Which of 8 films with (100) faces has an electron affinity of 3.940 eV, within 0.040 eV? The electron affinity is calculated for one candidate at a time, with PBEsol in GPAW with local orbitals. All calculations were performed on structures previously relaxed with r2SCAN. Listed below, for each candidate, is the band gap as obtained in earlier calculations.

| candidate | crystal structure | film | band gap (eV) |
|---|---|---|---|
| Cd3SeS2(100) | Imm2 | 8.4 Å | 1.6 |
| ZrHfS4(100) | I-4m2 | 10.1 Å | 0.8 |
| SiO2(100) | I4_1/amd | 3.5 Å | 5.2 |
| Sc2GeTe4(100) | I-4m2 | 5.8 Å | 0.8 |
| SiGe(100) | Ama2 | 7.8 Å, H-capped | 1.2 |
| Cd2SeS(100) | Pmn2_1 | 6.3 Å | 1.6 |
| In3As2P(100) | I-4m2 | 8.5 Å | 1.0 |
| ScTaO4(100) | I-4m2 | 3.9 Å | 4.0 |

In the earlier results for films with (100) faces, the electron affinity was mostly smaller for crystals whose band gap is larger. This trend guided the order in which candidates were examined. First, SiGe(100) is calculated, giving an electron affinity of 3.282 eV. Since the value is too low, a candidate with a smaller band gap is chosen. ZrHfS4(100) (0.8 eV) gives 5.287 eV. A straight line through the last two results puts the target at a band gap of about 1.1 eV. Of the remaining candidates, In3As2P(100) comes closest (1.0 eV), and it gives 3.941 eV. The target 3.940 eV is thereby met, so this crystal was taken as the one looked for.